Target mean nearest-neighbour distance for Ti2TaNbSi2Ge2 (Pmm2): search over biaxial strain in the (010) plane

Goal: a mean nearest-neighbour distance of 2.531 Å for Ti2TaNbSi2Ge2 (Pmm2), within 0.004 Å, by varying the biaxial strain in the (010) plane. All runs use PET-OMAD-S in UPET. Calculations can be run at -1, 0, +1 and +2 % and at no other settings.

The search starts at +2 % with a result of 2.609 Å. So far the value is too high. Given that stretching a crystal usually moves its atoms apart, 0 % is run next and produces 2.556 Å. A straight line through the last two runs reaches the target at about -0.9 %. The nearest available setting, -1 %, gives 2.531 Å. The target is met at -1 %, with 2.531 Å.